Using r2SCAN in the unnamed plane-wave code, we will search for the biaxial strain in the (010) plane at which the volume per atom of ZrHfCo4Si4 (C2/m) comes to 13.003 Å³, allowing a deviation of 0.020 Å³. In this tutorial, the only settings we can run are -1, 0, +1 and +2 %.

As a first run, we take 0 %. This gives 13.172 Å³. So far the value is too high. Since stretching a crystal usually gives it more volume, the next setting should lie on the side this points to, so we try −1 %. It gives 13.008 Å³. Here the search is complete: −1 % gives 13.008 Å³, which meets the target. In total, two runs were needed.